The question for Ga3InAs2N2 (Pm) is at which pressure its density reaches 6.2 g/cm³, within 0.1 g/cm³. We are answering it with SevenNet-l3i5 calculations in SevenNet. We can carry out the calculations at 0, 4, 8 and 12 GPa, and at no other settings.

We started at 12 GPa and got 6.5 g/cm³.
So far the result is too high. Since pressure raises the density, we moved to 4 GPa next, and that gave 6.0 g/cm³.
From the last two points, a straight line hits the target at roughly 7.2 GPa. The closest setting on offer is 8 GPa, with a result of 6.2 g/cm³.
That is within the tolerance, so the search ends here after three runs.